The task is to find a crystal with a minimum direct gap of 1.0 eV, within 0.1 eV, among 14 crystals that contain scandium. Calculations run one by one with PBEsol in VASP.

Known formation energies from earlier calculations, listed by candidate:

```
candidate	structure	formation energy (eV/atom)
SrScCuS3	Cmcm	-1.686
LuScC3N6	Cm	-0.788
ScBN2	P-4m2	-0.832
Y3Sc2GaN6	P3m1	-1.596
YScV2O8	I-4	-3.017
KScO2	R-3m	-2.862
ScCdSbS	R3m	-0.551
YScAl2N4	P2/m	-1.515
LaScAl2O6	I-42m	-3.322
ScAlN2	Pm	-1.654
KNa2ScF6	Fm-3m	-3.089
LaScO3	R-3c	-3.619
Sc3In5N8	Cmm2	-0.654
LaScCdO4	I4mm	-2.281
```

Known trend for crystals that contain scandium: as formation energy rises, minimum direct gap mostly falls. The choice of candidates follows this.

1. ScAlN2 is calculated first. It gives 0.6 eV.
2. That is too low. Next comes a crystal with a lower formation energy: LaScCdO4, at −2.281 eV/atom. It gives 1.7 eV.
3. Linear estimate from the last two results: formation energy of about −1.882 eV/atom. Nearest remaining candidate: SrScCuS3, −1.686 eV/atom. Result: 1.0 eV.

This crystal fits. The search is complete after three runs.